The task is to find, among 12 crystals that contain gallium, a crystal whose electronic permittivity is 5.11 within 0.20. I run PBEsol in VASP for one candidate after another. Earlier calculations give the band gap for each candidate, as listed here.

```
candidate   structure  band gap (eV)
Sc2AlGaN4         I-4           2.70
Na2AlGaO4       P-3m1           1.35
AlGa2Cu3O6       C2/m           1.28
AlGaCu2O4        P2/m           1.44
Ga2CdS4        spinel           1.41
GaB3N4          P-43m           3.60
Li2Ga2TeO3         C2           1.88
MgGa2GeN4         I-4           1.96
YGaInN3          P3m1           1.20
AlGa2AsP2          Cm           1.35
Sc4AlGaN6        C2/m           0.60
Al7GaP8            Pm           1.65
```

In earlier results for crystals that contain gallium, the band gap and the electronic permittivity mostly move in opposite directions: a larger band gap usually means a lower electronic permittivity. I let this guide the search.

Starting with Ga2CdS4, I find 7.92. This is too high, so I take a crystal with a larger band gap next: Sc2AlGaN4, whose band gap is 2.70 eV. It gives 6.23. A straight line through the last two results puts the target at a band gap of about 3.55 eV. Of the candidates left, GaB3N4 comes nearest (3.60 eV), and it gives 4.99. So this crystal is the one I wanted, and I stop here.